Selecting from films with (110) faces that contain nitrogen by their ionisation energies

This section searches 10 films with (110) faces that contain nitrogen for one with an ionisation energy of 5.728 eV, to within 0.090 eV. Candidates are calculated one at a time with PBE in VASP. Structural relaxation had been carried out with PBEsol before the properties were calculated. The band gap of each candidate, known from earlier calculations, is listed in the table below.

| candidate | crystal structure | film | band gap (eV) |
|---|---|---|---|
| ScAlGaN3(110) | I4mm | 6.5 Å | 1.48 |
| Sc2AlGaN4(110) | P4/mmm | 10.8 Å | 0.43 |
| AlN(110) | zinc blende | 6.2 Å | 2.47 |
| MgSiN2(110) | I-42d | 11.4 Å | 2.69 |
| YScN2(110) | P4/mmm | 4.7 Å | 0.35 |
| BN(110) | – | 8 Å, B at the surface | 2.45 |
| ScAlIn2N4(110) | – | 9 Å, Al at the surface | 0.22 |
| ScIn2N3(110) | – | 11 Å, Sc at the surface | 0.63 |
| ScAlN2(110) | P4/mmm | 17.2 Å | 1.05 |
| GaN(110) | zinc blende | 6.4 Å | 1.65 |

Earlier results for films with (110) faces that contain nitrogen indicate that a larger band gap mostly goes together with a higher ionisation energy. The choice of candidates was based on this.

The first calculation is made for BN(110) and gives 6.577 eV.

As this is above the target, the next candidate is ScAlGaN3(110), whose band gap of 1.48 eV is smaller. Its calculation yields 4.107 eV.

With the result too low, GaN(110) is chosen next for its larger band gap of 1.65 eV. It gives 5.795 eV.

The result agrees with the target of 5.728 eV within the tolerance, and the search among the crystals ends here.